**A search over biaxial strain in the (001) plane for a given density in TiN (rock salt)**

For TiN (rock salt), we look for the biaxial strain in the (001) plane that brings the density to 5.293 g/cm³, allowing a tolerance of 0.010 g/cm³. Each run is a calculation with r2SCAN in VASP. We should keep in mind that runs can only be made at the following settings: -1.5, -0.75, 0, +0.75 and +1.5 %.

We begin at +0.75 % and obtain 5.331 g/cm³. The value so far is too high. Since stretching a crystal usually lowers its density, the next setting should lie on the side this indicates, and so we take +1.5 %, which gives 5.269 g/cm³. So the search stops short. The results for +0.75 % and +1.5 %, which are adjacent settings, bracket the target of 5.293 g/cm³, but neither is close enough. Of the two, +1.5 % comes nearer, at 5.269 g/cm³. Drawing a straight line between them, the target would be reached at about +1.21 %.